# Finding the thickness of a film with (110) faces that gives ScRu (CsCl type) a chosen mean nearest-neighbour distance

The task is to find the thickness of a film with (110) faces at which the mean nearest-neighbour distance of ScRu (CsCl type) reaches 2.750 Å, within 0.001 Å. Calculations with PBE in VASP answer it. Only 4.5, 9.1, 13.6 and 18.2 Å can be used. Other settings are not available for runs.

The opening run uses 9.1 Å. It yields 2.727 Å.

The value is too low. With only one run, the right direction is unclear. The second run, at 18.2 Å, gives 2.753 Å.

The target falls between the values at 9.1 Å and 18.2 Å. The next run goes in between, at 13.6 Å. The result is 2.750 Å.

This lies within the tolerance. The search took three runs.